## Selection of a crystal with a target maximum zone-centre phonon frequency without LO shift from crystals that contain magnesium

Calculations with LDA in SIESTA are used to identify which of 12 crystals that contain magnesium has a maximum zone-centre phonon frequency without LO shift of 568.86 cm⁻¹, within 20.00 cm⁻¹. The candidates are treated one at a time. The volume per atom of each candidate is known from earlier calculations and is listed below.

| candidate | structure | volume per atom (Å³) |
|---|---|---|
| Mg3AsH3 | Pm-3m | 16.5 |
| LiMg | CsCl type | 19.0 |
| Mg2ZnCdO4 | P4/mmm | 10.3 |
| MgPbTeSe | R3m | 26.6 |
| MgZnTeSe | Pmm2 | 27.2 |
| Mg2Bi | I4/mmm | 24.6 |
| Mg2Ni | antifluorite | 17.9 |
| MgHgS2 | R-3m | 23.3 |
| Mg4Te2SeS | P-42m | 28.1 |
| Ca2MgSe3 | P-3m1 | 22.9 |
| Mg2ZnO3 | I4/mmm | 9.2 |
| MgZnSn2O6 | R3 | 11.2 |

Earlier results for crystals that contain magnesium show that those with a larger volume per atom mostly have a lower maximum zone-centre phonon frequency without LO shift. This guides the choice of candidates.

1. The first crystal calculated is Mg2Ni, with the result 270.30 cm⁻¹.
2. This is too low, so a crystal with a smaller volume per atom is taken next: Mg2ZnO3, whose volume per atom is 9.2 Å³. It gives 572.52 cm⁻¹.

This crystal is the one looked for, and no further candidates need to be examined.